Finding the strain along the line at right angles to a shortest lattice vector under uniaxial stress that gives BiSbTe3 (single layer) a target band gap

For BiSbTe3 (single layer) we ask which strain along the line at right angles to a shortest lattice vector under uniaxial stress gives a band gap of 0.723 eV within 0.005 eV. The answer comes from a series of LDA calculations carried out in PySCF 2.15.1. Keep in mind that the structures were not relaxed with the same method: the relaxation was done with PBEsol. We can only run the calculation at the following settings: -1.5, -0.75, 0, +0.75 and +1.5 %.

We start at 0 % and obtain 0.675 eV. We are below the target and need a second point to find the direction. At +1.5 % the result is 0.573 eV.

A straight line through the last two runs reaches the target at about -0.71 %. The nearest setting available is -0.75 %, and it gives 0.723 eV. This matches the target of 0.723 eV within the tolerance, so the search stops after three runs.